**Screening crystals with the cubic perovskite structure for a given mean nearest-neighbour distance**

Which of 14 crystals with the cubic perovskite structure has a mean nearest-neighbour distance of 2.0653 Å, within 0.0500 Å? To answer this, the mean nearest-neighbour distance is computed with WC, using SIESTA 5.4.2, for one candidate at a time. For all candidates, the mean atomic mass is available in advance, as shown below.

```
candidate  mean atomic mass (u)
CsCdF3                     60.5
CaHfO3                     53.3
BaZrO3                     55.3
MgAuF3                     55.7
BaTiO3                     46.6
ScAgO3                     40.2
BaFeO3                     48.2
KTaO3                      53.6
KBiO3                      59.2
SrVO3                      37.3
SrNbO3                     45.7
KSnI3                     107.7
BaGeO3                     51.6
RbSnI3                    117.0
```

For crystals with the cubic perovskite structure, earlier results show a general trend: where the mean atomic mass is higher, the mean nearest-neighbour distance is mostly larger. This trend guides the choice.

The first calculation is made for BaGeO3 and yields 2.1359 Å. Since the result is above the target, a crystal with a lower mean atomic mass is chosen next. This is BaFeO3, whose mean atomic mass is 48.2 u, and its result is 2.1161 Å. Because the last result is too high, the search moves to a crystal with a lower mean atomic mass, namely SrNbO3 (45.7 u). The result is 2.1804 Å. The value for SrNbO3 runs against the expected trend and lies further from the target. Other factors besides the mean atomic mass play a part, and the search continues. Because the last result is too high, the search moves to a crystal with a lower mean atomic mass, namely ScAgO3 (40.2 u). The result is 2.1514 Å. The value exceeds the target. The next choice is SrVO3, which has a lower mean atomic mass of 37.3 u, and the calculation gives 2.0659 Å. That result is within the tolerance, so this is the crystal that was sought.